Tuning ZnSe (zinc blende) to a set mean nearest-neighbour distance through the thickness of a film with (110) faces

The mean nearest-neighbour distance of ZnSe (zinc blende) depends on the thickness of a film with (110) faces. Which thickness of a film with (110) faces gives 2.416 Å, within 0.001 Å? PBEsol calculations in GPAW are used to find out. Runs are available only at 6, 10, 13.9 and 17.9 Å.

At 10 Å, the first run gives 2.402 Å. Too low. A second run at 6 Å shows which way to go. It gives 2.394 Å. Wrong direction. So the next run is at 13.9 Å, on the other side. Result: 2.410 Å. The last step went the right way, but not far enough. The next run is at 17.9 Å, further on. It gives 2.415 Å. That is close enough to 2.416 Å. Search done after four runs.